So, for SnSiO4 (Pmn2_1): which thickness of a film with (100) faces brings its electron affinity to 5.8 eV, to within 0.1 eV? We'll work it out with HSE06@PBE, using GPAW 26.7.0. All structures had already been relaxed with PBEsol before these calculations. We can only run it at 4.4, 5.9, 7.4 and 8.9 Å, so those are the settings to pick from.

We start at 8.9 Å and get 5.5 eV.

Here the first run already used the outermost setting and landed too low. With only one side left to try, we take 5.9 Å, and the result is 5.8 eV. This result meets the target within the tolerance, and with two runs made, we're finished.